At which pressure does the lattice parameter a of K3Sb (Fm-3m) come to 7.8245 Å, within 0.0200 Å? Calculations with LDA, run in Quantum ESPRESSO 7.5, are used to answer this. Only the settings 0, 1, 2, 3 and 4 GPa can be used for runs.

First, 0 GPa is tried, giving 8.1836 Å.

So far the result is too high. It is known that pressure usually shortens the lattice parameters. The next setting was therefore 2 GPa, which gave 7.9307 Å.

The last two runs, joined by a straight line, point to about 2.8 GPa. At 3 GPa, the nearest available, 7.8346 Å is obtained.

With this, the target of 7.8245 Å is matched within the tolerance. The search ends here.